For 13 crystals of the CsCl type, the aim was to find one with a density of 10.417 g/cm³, within 0.200 g/cm³. The density was obtained one candidate at a time, with SCAN in GPAW 26.7.0.

Below, each candidate is given with its mean atomic mass, which was known in advance.

| candidate | mean atomic mass (u) |
|---|---|
| AlRh | 64.95 |
| AlAg | 67.43 |
| YAu | 142.94 |
| MgSc | 34.63 |
| MgAg | 66.09 |
| CaPd | 73.25 |
| AlRu | 64.03 |
| GaCo | 64.33 |
| MnRh | 78.92 |
| ScCd | 78.68 |
| CuPd | 84.98 |
| VMn | 52.94 |
| ZrRu | 96.15 |

Among crystals of the CsCl type, earlier results indicate that the density is mostly higher where the mean atomic mass is higher. This served as a guide in the search.

1. A value of 6.085 g/cm³ was obtained for ScCd, the first candidate.
2. Too low, so the search moved to a higher mean atomic mass, choosing YAu at 142.94 u. It gave 10.514 g/cm³.

This lies within the tolerance, and the search was stopped after two runs, with this crystal as the result.